Calculations with PET-MAD-S 1.6 in UPET are used, one candidate at a time, to find which of 13 crystals of space group R-3m reaches a density of 2.89 g/cm³, allowing 0.30 g/cm³.

For each candidate, the table gives the mean atomic mass, which is known in advance.

```
candidate,mean atomic mass (u)
Ga2CS,45.9
CdSnTe2,121.6
ZnHgSe2,106.0
AlMo,61.5
SrSnSe2,91.1
ZnAl4Pd,46.6
NbInS4,56.0
Cs2Rb2PBr,91.3
Ta4V3C7,68.6
AlPd3Pb2,126.8
Zr2Nb2C3N,52.3
Cd4TeSe3,101.8
SiC,20.0
```

Among crystals of space group R-3m, a higher mean atomic mass has generally gone together with a higher density in earlier results, which helps to decide which candidate to try.

1. The first candidate is SrSnSe2, with a calculated density of 5.15 g/cm³.
2. The value is too high, which points to a lower mean atomic mass. The next choice, AlMo at 61.5 u, yields 6.75 g/cm³.
3. With AlMo the value went the wrong way, despite what the mean atomic mass suggested, so more than the mean atomic mass is at work here. Further candidates follow. To bring the result down, a crystal with a lower mean atomic mass is needed, and SiC, with a mean atomic mass of 20.0 u, gives 3.08 g/cm³.

This result lies within the tolerance, and the crystal is the one sought.